# Search over thickness of a hydrogen-capped film with (001) faces for a chosen band gap of Si (diamond)

This section searches for the thickness of a hydrogen-capped film with (001) faces at which Si (diamond) has a band gap of 2.256 eV, within 0.070 eV. The runs use PBE in GPAW 26.7.0. At present, the runs are limited to 4.1, 9.6, 15 and 20.5 Å.

Starting at 9.6 Å gives a value of 1.324 eV.

This is too low, and one run does not show which way to go, so a second run follows at 15 Å. It gives 1.002 eV.

The last step went the wrong way, so the next run is on the other side, at 4.1 Å. It gives 2.304 eV.

That result is close enough to 2.256 eV, and the search stops after three runs.